### A worked search: minimum direct gap across crystals of four elements

We have 10 crystals of four elements and want one whose minimum direct gap is 0.36 eV, give or take 0.08 eV. The minimum direct gap is calculated with PySCF at the WC level, one crystal at a time. Note for beginners: the structures were not relaxed with the same method. That step was done beforehand with PBEsol.

The table below lists the mean atomic mass of each candidate, which is already known.

| candidate | mean atomic mass (u) |
|---|---|
| BaCaLi2As2 (P-3m1) | 57 |
| TaAlSn2O6 (P4/mmm) | 54 |
| K2AgSbCl6 (Fm-3m) | 52 |
| Pb3TeSeS (P3m1) | 143 |
| GaInCu2O4 (P-3m1) | 47 |
| LaIn2SbO6 (P-3m1) | 59 |
| AlInAsP (P3m1) | 62 |
| Ge3TeSeS (Cm) | 76 |
| LaScSi2O7 (C2) | 32 |
| SrGaGeH (P3m1) | 58 |

For crystals of four elements, earlier results suggest that the minimum direct gap is mostly smaller where the mean atomic mass is higher. This is our guide in choosing the next candidate.

The first candidate is Pb3TeSeS. Its minimum direct gap comes out as 0.20 eV. The result is below the target, so the next candidate should have a lower mean atomic mass. We choose Ge3TeSeS, with 76 u, and get 0.31 eV. This is within the tolerance, so this crystal is the one we were looking for.